Here is the search for a band gap of 1.3 eV, within 0.1 eV, among 13 crystals that contain magnesium. Each candidate was calculated in turn with PBEsol in VASP. I have listed the formation energy for every candidate below, as known from earlier calculations.

```
candidate           formation energy (eV/atom)
Mg2Al3InO8 (Cm)                          -2.71
MgZnHgO3 (P3m1)                          -1.43
Mg4ZnO5 (Immm)                           -2.54
MgAl2AgAu2 (P-3m1)                       -0.41
Mg4CdO5 (Immm)                           -2.42
MgCd3 (P6_3/mmc)                         -0.08
MgCdSn2O4 (Pm)                           -1.51
LiMgAs (Pnma)                            -0.73
MgZnAgSi (F-43m)                          0.13
Mg4AuRh3 (Im-3m)                         -0.48
Mg2Al5 (I4/mmm)                           0.00
Mg3H2Cl4 (I4/mmm)                        -1.20
MgCdAs2O7 (C2)                           -1.59
```

To choose, I relied on what earlier results show for crystals that contain magnesium: where the formation energy is higher, the band gap is mostly smaller. The first candidate was Mg2Al3InO8, and its band gap came out as 3.0 eV. The value was above the target. Going to a higher formation energy meant MgCdAs2O7, at -1.59 eV/atom, which gave 2.2 eV. A linear estimate from the last two results gives a formation energy of about -0.33 eV/atom. The nearest candidate still left was MgAl2AgAu2 (-0.41 eV/atom), which gave 0.0 eV. Going by a straight line through the last two results, a formation energy of about -1.11 eV/atom should hit the target. That made Mg3H2Cl4, with -1.20 eV/atom, the next choice, and it gave 3.7 eV. A straight line through the last two results puts the target at a formation energy of about -0.69 eV/atom. Of the candidates left, LiMgAs comes nearest (-0.73 eV/atom), and it gave 1.3 eV. Since this is within the tolerance, this crystal is the answer, found after five runs.